Finding the biaxial strain in the (0001) plane that gives KNbO3 (R3m) a chosen effective electron mass

The task is to find the biaxial strain in the (0001) plane at which KNbO3 (R3m) has an effective electron mass of 1.32 mₑ, to within 0.03 mₑ. The calculations use WC in GPAW. These calculations start from structures that had already been relaxed with PBE. Only the following settings are available for runs: -0.8, 0, +0.8 and +1.6 %.

The run at 0 % comes first and gives 0.90 mₑ.

The value is below the target. With only one run we do not yet know the direction, so we try +0.8 % and obtain 1.11 mₑ.

The linear estimate from the last two runs is about +1.60 %. The nearest setting we can use is +1.6 %, and it yields 1.32 mₑ.

Since this is within the tolerance, the search is finished after three runs.